Crystals that contain nitrogen with a given minimum direct gap

For 12 crystals that contain nitrogen, the question is which one has a minimum direct gap of 1.78 eV within 0.20 eV. Runs use PBE with FLEUR MaX-R8.1, one crystal at a time. Structures used here come from an earlier relaxation with PBEsol. Known values of mean atomic mass for all candidates:

```
candidate  structure  mean atomic mass (u)
ScInN2         P-6m2                 46.95
Li3N          P6/mmm                  8.71
BN         NiAs type                 12.41
YScAl2N4        Pmmm                 30.48
Y2Ga3N5       I4/mmm                 45.70
ScAl2GaN4      P-42m                 28.08
YAlGa2N4          Pm                 38.92
ZnSiN2          R-3m                 30.37
Sc2GaN3         P3m1                 33.61
ScAl3N4         P3m1                 22.74
Y2AsN           P3m1                 66.69
MgBe2N2        P-3m1                 14.07
```

The candidates are crystals that contain nitrogen. Earlier results for crystals that contain nitrogen indicate that a higher mean atomic mass mostly comes with a smaller minimum direct gap, and this guides which candidate is tried.

1. A first calculation for Y2AsN yields 1.40 eV.
2. The next candidate, ScInN2, has a lower mean atomic mass of 46.95 u and gives 0.68 eV.
3. Contrary to the rule of thumb, ScInN2 moves the result away from the target, which shows that the mean atomic mass is not the only factor. The search continues. The next candidate, YAlGa2N4, has a lower mean atomic mass of 38.92 u and gives 1.88 eV.

With this result the crystal meets the target of 1.78 eV, after three runs in all.